**Step by step: choosing the biaxial strain in the (001) plane for a wanted band gap in Si3Ge3N8 (C2)**

In this example, the question is at which biaxial strain in the (001) plane the band gap of Si3Ge3N8 (C2) reaches 2.68 eV, within 0.02 eV. To answer it, we run calculations with PBEsol in Quantum ESPRESSO 7.5. In this tutorial, the only settings we can run are -1.6, -0.8, 0, +0.8 and +1.6 %.

Our first try is at 0 %, and it gives 2.93 eV. This value is above the target, and one point alone does not show the direction to move. A second run at −1.6 % gives 3.03 eV. The result got worse, which means the direction was wrong. A run at +0.8 %, on the other side, gives 2.84 eV. Since the last step helped but did not go far enough, we continue to +1.6 %, which yields 2.69 eV. Since this lies within the tolerance, no further runs are needed.

The table below lists every run described above, in the order in which it was made.

| strain (%) | band gap (eV) |
|---|---|
| 0 | 2.93 |
| −1.6 | 3.03 |
| 0.8 | 2.84 |
| 1.6 | 2.69 |